Data for ZrTiO4 (Cmmm): in-plane stress against biaxial strain in the (100) plane

Sought: the biaxial strain in the (100) plane that gives ZrTiO4 (Cmmm) an in-plane stress of -9.2 GPa, within 0.8 GPa. All runs were made with PET-OMAD-S in UPET 0.3.1. No settings other than -1.6, -0.8, +0.8 and +1.6 % were considered in the calculations.

At -0.8 %, the first run yields -4.2 GPa.
The next run used -1.6 %, which gave -8.8 GPa. This setting was chosen on the side indicated by physics, since more stretching needs more tensile stress and the preceding value was too high.
The target -9.2 GPa is thereby reached within the tolerance, and no further runs were made.